Using PBEsol in VASP, we searched for the biaxial strain in the (001) plane that brings the density of Ba2ZnSb2 (Ibam) to 5.69 g/cm³, with a tolerance of 0.01 g/cm³. The calculations could only be carried out at -1, -0.5, 0, +0.5 and +1 %, so the answer has to be read from these settings.

A first run at 0 % yielded 5.60 g/cm³. The value obtained so far was too low, and since stretching a crystal usually lowers its density, the search moved to −0.5 %, which gave 5.64 g/cm³.

A straight line through the last two runs reaches the target at about −1.13 %. The nearest available setting is −1 %, and the run there gave 5.69 g/cm³. Since this is within the tolerance, the search was complete.